We want to know at what biaxial strain in the (11-20) plane the volume per atom of Se (P3_221) comes to 26.19 Å³, give or take 0.05 Å³. To find out, we run PBE+D3 in GPAW. The available settings are 0, +1.2, +2.4 and +3.6 %. Nothing in between can be computed.

We start at 0 % and get 25.58 Å³. The result so far is too low. Since stretching a crystal usually gives it more volume, the next run uses +2.4 %, which gives 26.22 Å³. This is within the tolerance of the target, so the search stops here. Between the runs, an interpolation puts exactly 26.19 Å³ at roughly +2.29 %.